The goal is a maximum zone-centre phonon frequency without LO shift of 237.9 cm⁻¹, to within 8.0 cm⁻¹, among 10 crystals of three elements. Candidates are calculated one after another with PET-OMat-S in UPET 0.3.1.

Previous calculations provide the bulk modulus for each candidate, shown in the table.

```
candidate          bulk modulus (GPa)
Ti2ZnSn (Pmmm)                  103.1
InPd6Sn (Fm-3m)                 141.6
Ta2Nb3C5 (P-6m2)                270.9
Mn5Fe3Pt8 (Amm2)                169.0
ZrNbSi2 (Pmc2_1)                159.3
Fe5Ni4Pt (P4/mmm)               117.5
Ga3CoCu (P3m1)                  110.5
CuAuAs (P4/nmm)                 100.8
Li2IBr (P4/mmm)                  21.4
Nb2W3Mo2 (C2/m)                 246.1
```

Earlier results for crystals of three elements show that those with a higher bulk modulus mostly have a higher maximum zone-centre phonon frequency without LO shift. This guides the choice of candidates.

The first candidate is Ga3CoCu, with a maximum zone-centre phonon frequency without LO shift of 253.9 cm⁻¹.

Above the target. Next is CuAuAs, whose bulk modulus is lower at 100.8 GPa, with a result of 220.9 cm⁻¹.

Too low, so next comes a crystal with a higher bulk modulus: Ti2ZnSn, at 103.1 GPa. It gives 242.8 cm⁻¹.

It meets the target 237.9 cm⁻¹, and the search ends with this crystal.